Among 10 crystals of three elements, one with a minimum direct gap of 2.0 eV within 0.2 eV is sought. Candidates are calculated one after another using AM05 in VASP. Before these calculations, the structures had been relaxed using PBEsol. For each candidate, the mean atomic mass is available in advance:

| candidate | mean atomic mass (u) |
|---|---|
| K3ZnH5 (I4/mcm) | 20.9 |
| ZnHgS2 (P3m1) | 82.5 |
| SrZrO3 (P6_3/mmc) | 45.4 |
| ZrSiO4 (I4_1/a) | 30.6 |
| LiAlF4 (P-43m) | 18.3 |
| TiSiC2 (P6_3mc) | 25.0 |
| SrHfO3 (P6_3/mmc) | 62.8 |
| Si4GeC5 (I-4) | 24.5 |
| Cd4TeS3 (Cm) | 84.2 |
| TaNO (P2_1/c) | 70.3 |

Among crystals of three elements, a higher mean atomic mass has in earlier results mostly gone together with a smaller minimum direct gap, and the selection follows this relation. For the first candidate, ZnHgS2, the calculation gives 0.5 eV. As the result falls short of the target, the next candidate has a lower mean atomic mass. This is TaNO, at 70.3 u, which gives 2.1 eV. The result matches the target of 2.0 eV within the tolerance, so this is the crystal that was looked for.